We search for the biaxial strain in the (111) plane that brings the mean nearest-neighbour distance of GeFe2O4 (spinel) to 1.8759 Å within 0.0004 Å, using PBEsol in Quantum ESPRESSO 7.5. The setup permits calculations at -0.75, 0, +0.75 and +1.5 % and at no other settings.

At +0.75 %, the first run yields 1.8782 Å.

The current result is too high, and stretching a crystal usually moves its atoms apart. The search therefore tries -0.75 % next and obtains 1.8725 Å.

A straight line through the last two runs reaches the target at about +0.14 %. The nearest available setting is 0 %, which gives 1.8759 Å.

This is close enough to 1.8759 Å to meet the tolerance, so no further runs follow.